Using PBEsol in VASP, we searched for the strain along [0001] under uniaxial stress at which the transverse strain of ZnIn2SnO6 (R3) came to -0.294 %, within 0.060 %. Because runs were possible at -2.4, -1.2, +1.2 and +2.4 % only, the search was restricted to this set of settings.

The first run, at -1.2 %, gave 0.293 %. At this point the value was too high. From physics, a crystal that is stretched in one direction usually shrinks across it. Following this, +2.4 % was run next and gave -0.563 %. A straight line through the last two runs reached the target at about +1.3 %. The nearest available setting was +1.2 %, which gave -0.286 %. Since this lay within the tolerance, no further runs were needed, and three runs had been made in total.